We want the pressure that brings the lattice parameter b of Pd4SiGe3 (Pm) to 3.4177 Å, with a tolerance of 0.0080 Å. To find it, we run calculations with LDA in SIESTA at several settings. Only the settings 0, 5, 10 and 20 GPa are open to us, so we work with these.

We start at 20 GPa. The result is 3.2926 Å. The value so far is too low. Since pressure usually shortens the lattice parameters, the next setting should be 10 GPa. It gives 3.3694 Å. Drawing a straight line through the last two points, we expect the target near 3.7 GPa. We run the closest setting, 5 GPa, and get 3.4122 Å. This meets the target of 3.4177 Å within the tolerance, which took three runs in all.